## Which of the crystals of space group Imm2 that contain antimony comes closest to the target longitudinal speed of sound

Our aim was to identify, among 11 crystals of space group Imm2 that contain antimony, a crystal with a longitudinal speed of sound of 4.673 km/s to within 0.080 km/s. Each candidate's longitudinal speed of sound was calculated in turn with PET-MAD-S 1.6 in UPET. The following table lists the candidates together with their mean atomic mass, known in advance.

```
candidate     mean atomic mass (u)
Al2Ga3Sb2As3                    73
InB2Sb3                         84
GaIn2Sb3                       111
Al5SbAs2P2                      47
AlGa2Sb2As                      81
In3Sb2As                       110
Al2Ga3Sb3P2                     69
Al3In2Sb5                       92
Al3SbAsP                        51
Al2GaSb2P                       66
Ga3Sb2As                        88
```

Since earlier work on crystals of space group Imm2 that contain antimony found that a higher mean atomic mass usually accompanies a lower longitudinal speed of sound, the candidates were chosen with this in mind.

We began with AlGa2Sb2As and obtained a longitudinal speed of sound of 4.469 km/s.

As that fell short of the target, Al2Ga3Sb2As3 followed, a crystal with a lower mean atomic mass (73 u), and it gave 4.698 km/s.

That matches the target of 4.673 km/s, and the search was complete.